The question is which of 12 crystals that contain phosphorus has a band gap of 2.7 eV, within 0.1 eV. The band gap is calculated for one candidate at a time with PBE0 in VASP 6.6.1. These calculations start from structures that had already been relaxed with r2SCAN. The mean atomic mass, known beforehand for all candidates, is given in the table below.

| candidate | structure | mean atomic mass (u) |
|---|---|---|
| In3As2P | C222_1 | 88 |
| Al5InP4N2 | Pm | 33 |
| In3As2P | Imm2 | 88 |
| AlIn4As3P2 | Cm | 77 |
| CuSiPS | R3m | 39 |
| AlGa3InAs3P2 | Cm | 64 |
| Ga2In2SbAsP2 | Cm | 78 |
| BP | zinc blende | 21 |
| AlGa4As3P2 | Cm | 59 |
| Ag6AsPS8 | Pm | 63 |
| Al5Ga3In4As6P6 | P1 | 60 |
| AlGaInSb2P | C222_1 | 81 |

Among crystals that contain phosphorus, earlier results indicate that a higher mean atomic mass usually goes with a smaller band gap. That trend is used to guide the search.

For the first candidate, In3As2P (C222_1), the calculated band gap is 1.3 eV. The value falls short, so the next choice is Al5InP4N2, whose mean atomic mass of 33 u is lower. Its result is 2.1 eV. Being too low, this calls for a candidate with a mean atomic mass that is lower. BP, at 21 u, gives 2.7 eV. This is the crystal we were looking for, so the search stops here.